Which of the crystals that contain selenium has the wanted density

Goal: find, among 11 crystals that contain selenium, a crystal whose density is 7.743 g/cm³ within 0.100 g/cm³. Calculations use PBE+D3(BJ) in VASP, one candidate at a time. The mean atomic mass of each candidate is already known and is listed below.

| candidate | structure | mean atomic mass (u) |
|---|---|---|
| ReMoSe2S2 | P3m1 | 84.0 |
| GeSn4Se5S5 | P3m1 | 73.5 |
| Re4TeSe5S2 | P3m1 | 111.0 |
| Ta3WSe5S3 | Pm | 101.5 |
| W3MoTe2Se5S | Pm | 110.8 |
| Hf3SnSe8 | P-3m1 | 107.2 |
| NbW3Se2S6 | P3m1 | 82.9 |
| V2SeS3 | P-3m1 | 46.2 |
| Hf2Sn2SeS7 | P3m1 | 74.8 |
| HfTeSe | R3m | 128.4 |
| ReMoSeS3 | Pmn2_1 | 76.2 |

Within crystals that contain selenium, earlier results mostly pair a higher mean atomic mass with a higher density. The selection follows this.

Starting with ReMoSeS3, the result is 7.186 g/cm³. The result lies below the target, so the search moves to a higher mean atomic mass. NbW3Se2S6, at 82.9 u, gives 7.549 g/cm³. A linear estimate from the last two results places the target near a mean atomic mass of 86.5 u. The closest remaining candidate is ReMoSe2S2 (84.0 u), which gives 7.691 g/cm³. Close enough to 7.743 g/cm³. This crystal is the one, found after three runs.